For HfTiSi2 (Pmc2_1), the density depends on the strain along [100] under uniaxial stress. The aim is to find the setting that gives 7.364 g/cm³ within a tolerance of 0.007 g/cm³, and PBEsol calculations in GPAW are used for this. It is assumed that runs are possible at -2.4, -1.2, 0, +1.2 and +2.4 % and at no other settings.

A first run is made at 0 %, and a value of 7.438 g/cm³ is obtained. The next setting is fixed by the observation that stretching a crystal usually lowers its density. As the present value is too high, the run is made at +2.4 %. It gives 7.362 g/cm³. The required value, 7.364 g/cm³, is reproduced within the tolerance, and the search is concluded.